At which biaxial strain in the (001) plane does the maximum zone-centre phonon frequency without LO shift of SnPbSeS (Pmm2) come to 161 cm⁻¹, within 1 cm⁻¹? Calculations with PET-OMat-S in UPET answer this. The settings that can be run are -2.25, -1.5, -0.75 and 0 %, and nothing in between.

Starting at 0 %, the result is 158 cm⁻¹. Since the starting setting was an extreme one and its result came out too low, the search can only move in one direction. Trying -1.5 % gives 164 cm⁻¹. Drawing a straight line through the last two results gives an estimate of about -0.75 %. We run at -0.75 %, the nearest available setting, and get 161 cm⁻¹. Since this is within the tolerance, no further runs are needed. In total the search took three runs.